We want the density of Nb4VC5 (R-3m) to come to 7.718 g/cm³, give or take 0.007 g/cm³, by changing the pressure. Each run is a calculation with PBEsol in the unnamed code. Only the following settings are available for runs: 0, 2, 4 and 6 GPa.

The first run, at 2 GPa, gives 7.626 g/cm³. Here pressure raises the density. With the value so far too low, that places the next run at 4 GPa, and the result there is 7.672 g/cm³.

If the value changes linearly, the target lies at about 6.0 GPa. So we take 6 GPa, the nearest setting, and find 7.717 g/cm³. This result is close enough to the target of 7.718 g/cm³, and we stop here after three runs.